The question is which of 11 crystals of space group Cmmm reaches a Debye temperature of 456.4 K, within 20.0 K. Each candidate is calculated in turn, with PBE in CP2K. The table gives the known mean atomic mass of each candidate.

| candidate | mean atomic mass (u) |
|---|---|
| TiSiO4 | 23.3 |
| TiGeO4 | 30.7 |
| BaCa2Ti3O9 | 33.7 |
| SiGeO4 | 27.5 |
| WSiGe | 94.9 |
| HfGeO4 | 52.5 |
| ZrGeO4 | 38.0 |
| HfNbO4 | 55.9 |
| Cd2SnF6 | 50.8 |
| HfTiCo4Ge4 | 75.3 |
| HfSnO4 | 60.2 |

Earlier data on crystals of space group Cmmm: mean atomic mass and Debye temperature mostly move in opposite directions. So a higher mean atomic mass points to a lower Debye temperature. This guides the selection.

The first candidate, HfGeO4, gives 557.5 K.

Too high. So the next candidate has a higher mean atomic mass. This is HfNbO4, at 55.9 u. Result: 506.6 K.

The result is too high. Next is a crystal with a higher mean atomic mass: HfSnO4, with 60.2 u. It gives 483.5 K.

This is too high. The next choice is HfTiCo4Ge4, whose mean atomic mass is higher, at 75.3 u. It gives 375.7 K.

Status after four runs: no crystal found. The wanted mean atomic mass lies between 60.2 u and 75.3 u, according to the data and the search rule. No candidate left to try has a mean atomic mass in this window. The closest result came from HfSnO4 (483.5 K).